The aim of this series of runs is to find the biaxial strain in the (001) plane at which the minimum direct gap of ZrTiPb2O6 (P4mm) reaches 2.900 eV, within 0.004 eV. Each run is a PBE calculation in Quantum ESPRESSO. Runs can be carried out at -3, -2, -1 and 0 % and at no other settings.

Starting at 0 %, the value obtained is 2.934 eV. The search began at one end of the settings, where the result turned out too high. Only one direction was left open after that, and the following run, at -1 %, gave 2.902 eV. As this lies within the tolerance of the target, the search ended at this point.